## Mean nearest-neighbour distance of Zr3Hf2N5 (C2/m) as a function of shear strain between [001] and [010]

This section determines the shear strain between [001] and [010] for which the mean nearest-neighbour distance of Zr3Hf2N5 (C2/m) is 2.252 Å within 0.001 Å. All runs use PET-OMat-S in UPET. Runs are available at 0, +1.5, +3 and +4.5 % and at no intermediate or further settings.

The first calculation is done at +4.5 % and gives 2.231 Å. With the first run at the edge of the range giving too low a value, the search could only move in one direction. +3 % was therefore used next and gave 2.242 Å.

From the last two runs, a linear estimate gives roughly +1.6 %. The next run is therefore at +1.5 %, the nearest possible setting, and gives 2.251 Å. This is sufficiently close to the target of 2.252 Å, so the search ends after three runs.